I looked for the biaxial strain in its plane at which the mean nearest-neighbour distance of ZrHfSe2S2 (single layer) reaches 2.613 Å, within 0.001 Å, by calculating it with SevenNet-l3i5 in SevenNet. Only -1.5, -0.75, 0, +0.75 and +1.5 % can be used as settings.

The first run, at 0 %, gives 2.602 Å.

At this point the result was too low. It is known that stretching a crystal usually moves its atoms apart, so the next run used +1.5 % and gave 2.613 Å. This falls within the tolerance, which ends the search after two runs.